# Search for a prescribed effective electron mass among crystals of four elements

Which of 11 crystals of four elements has an effective electron mass of 0.889 mₑ, within 0.030 mₑ? We calculate the effective electron mass one candidate at a time with PBEsol in GPAW with local orbitals. From earlier calculations, the candidates have the following minimum direct gaps:

| candidate | structure | minimum direct gap (eV) |
|---|---|---|
| Zn2BeSeS2 | P3m1 | 1.93 |
| Zn4Te2SeS | Cm | 0.88 |
| Ge2PNO | Cc | 2.23 |
| MgZn2SeS2 | Imm2 | 1.98 |
| Al3Ga2InAs6 | Cm | 0.84 |
| AuBiP2O7 | C2 | 3.11 |
| MgZnHgTe3 | P3m1 | 0.43 |
| MgCd2Te2Se | P3m1 | 0.80 |
| AlIn2AsP2 | I-4m2 | 0.89 |
| Be3CdSe3S | R3m | 2.65 |
| ZrSi2GeO8 | C2/m | 2.70 |

Earlier results show that crystals of four elements with a larger minimum direct gap mostly have a larger effective electron mass. The selection follows this trend.

1. For AlIn2AsP2, the first candidate, the effective electron mass is 0.079 mₑ.
2. To raise the result, the next candidate has a larger minimum direct gap: ZrSi2GeO8 at 2.70 eV, yielding 0.907 mₑ.

This is the crystal sought, found after two runs.